The task is to find, among 8 crystals that contain phosphorus, a crystal whose band gap is 2.18 eV within 0.09 eV. We use HSE06 in VASP 6.6.1 and calculate one candidate after the other. For the geometry, we used structures that had already been relaxed with r2SCAN. The following table gives the known mean atomic mass for each candidate.

| candidate | structure | mean atomic mass (u) |
|---|---|---|
| MgGeP2 | Pna2_1 | 39.72 |
| Al2GaP2N | Imm2 | 33.27 |
| In2AsP | Imm2 | 83.88 |
| LiLaCu2P2 | P-3m1 | 55.81 |
| InBSbP | P3m1 | 69.59 |
| Al5GaP6 | P3m1 | 32.54 |
| Al2InBiP2 | Cm | 73.29 |
| Ag6AsPS8 | Pm | 63.10 |

Earlier results tell us something useful here: among crystals that contain phosphorus, the band gap is mostly smaller when the mean atomic mass is higher. The choice of candidates follows this trend. We start with LiLaCu2P2. Its band gap is 0.00 eV. Since we are below the target, we move to a lower mean atomic mass and try Al5GaP6, with a mean atomic mass of 32.54 u. This gives 2.22 eV. This lies within the tolerance of the target, so we have found our crystal.